Biaxial strain in the (001) plane as a control parameter for the band gap of CdF2 (fluorite)

Calculations with LDA in VASP are used to locate the biaxial strain in the (001) plane at which CdF2 (fluorite) has a band gap of 2.84 eV, within 0.01 eV. Calculations are available only at -1.6, -0.8, 0, +0.8 and +1.6 %.

The search starts at 0 %, where the result is 2.94 eV. The value exceeds the target, but one run alone does not reveal the direction to go. A second run at +0.8 % gives 2.90 eV. A straight line through the last two runs reaches the target at about +2.00 %. The nearest available setting is +1.6 %, which gives 2.84 eV. This meets the target 2.84 eV within the tolerance, and no further run is needed.